Finding the biaxial strain in the (0001) plane that gives KNbO3 (R3m) its target band gap

We want the biaxial strain in the (0001) plane at which the band gap of KNbO3 (R3m) comes to 2.67 eV, give or take 0.01 eV. Calculations with LDA in FLEUR should tell us. Structural relaxation was done separately and earlier, with PBE. The choice is restricted to the settings we can actually run, which are -1, 0, +1 and +2 %.

Starting point: -1 %, which gives 2.45 eV. Too low at the very first setting, which was already at the edge of the range. So the search can only continue on one side, and +1 % is the next stop. It returns 2.59 eV.

A straight line through the last two runs reaches the target at about +2.1 %. The nearest available setting is +2 %, which gives 2.67 eV. Close enough to the target of 2.67 eV, so we are done after three runs.